The question here is at which pressure the mean nearest-neighbour distance of NiCu (Cmmm) reaches 2.4435 Å, within 0.0020 Å. We answer it with PBE calculations in Quantum ESPRESSO 7.5. For this question the available settings are 0, 3, 6, 9 and 12 GPa. Intermediate values cannot be run.

The search begins at 6 GPa, with a result of 2.4306 Å.
The result so far is too low, and pressure usually brings the atoms closer together. On that basis the search continues with 3 GPa, which returns 2.4435 Å.
This meets the target of 2.4435 Å within the tolerance, so no further runs are needed.